My target is a lattice thermal conductivity at 300 K of 68.67 W/(m K) for AlAs (zinc blende), with a tolerance of 0.20 W/(m K). I vary the strain along [110] under uniaxial stress and calculate each setting with PBEsol in GPAW 26.7.0. My runs are restricted to -3.6, -2.4, -1.2 and 0 %.

At 0 % I get 72.55 W/(m K). Since the first value, taken at one end of the available settings, was too high, the remaining candidates all lie on a single side. Next comes -1.2 %, and it gives 71.81 W/(m K). The change was in the right direction but too small. At -2.4 %, further along, the result is 70.57 W/(m K). Drawing a straight line through the last two results, I estimate the target at roughly -4.2 %. I ran the closest available setting, -3.6 %, and got 68.64 W/(m K). This meets the target within the tolerance, so I concluded the search after four runs.